The question: at which strain along [010] under uniaxial stress does the transverse strain of CoIr2RuSi8 (P2/m) reach -0.5 %, within 0.1 %? Calculations with PET-OMAD-S in UPET answer it. Runs are available only at -3, -1.5, +1.5 and +3 %.

The starting point is -1.5 %. There the value is 0.6 %.

At this point the value is too high. A known fact helps here: a crystal that is stretched in one direction usually shrinks across it. It points the search toward +3 %. The value for +3 % is -1.1 %.

A straight line through the last two runs reaches the target at about +1.4 %. The nearest available setting is +1.5 %. It gives -0.6 %.

This falls within the tolerance. No further runs are needed.